# Finding the share of N replaced by P at which ZrN (NiAs type) reaches a set lattice parameter c

For ZrN (NiAs type), find the share of N replaced by P at which the lattice parameter c comes to 5.74 Å within 0.01 Å. Each run is a calculation with PET-OMAD-S in UPET. Runs can be done only at 0, 5.56, 12.5 and 25 %.

Starting at 0 %, the result is 5.64 Å. Result of the first run: too low, at an extreme setting. That leaves the settings on one side only. Next: 5.56 %, which gives 5.70 Å. From the last two runs, a linear estimate gives about 9.3 %. Of the settings available, 12.5 % is nearest: 5.76 Å. Final answer: none of the settings works. The results for 5.56 % and 12.5 %, two neighbouring settings, bracket the target of 5.74 Å, but both lie outside the tolerance. The best is 12.5 %, with 5.76 Å. Linear interpolation reaches the target at roughly 10.2 %.